For ZrTaNb2N4 (R-3m), the pressure is varied until the volume per atom comes to 10.960 Å³ within 0.020 Å³. Runs use UPET with PET-OMat-S. The available settings are 0, 4, 8 and 12 GPa. Runs at other settings are not possible.

Starting at 0 GPa, the result is 11.257 Å³. The value is too high, and pressure lowers the volume per atom. The next setting is therefore 4 GPa, with a result of 11.099 Å³. A straight line through the last two runs reaches the target at about 7.5 GPa. The nearest available setting, 8 GPa, gives 10.951 Å³. The result lies within the tolerance of the target, and the search stops after three runs.

The table below lists all runs described above, in the order in which they were made.

\begin{tabular}{lr}
\hline
pressure (GPa) & volume per atom (Å³) \\
\hline
0 & 11.257 \\
4 & 11.099 \\
8 & 10.951 \\
\hline
\end{tabular}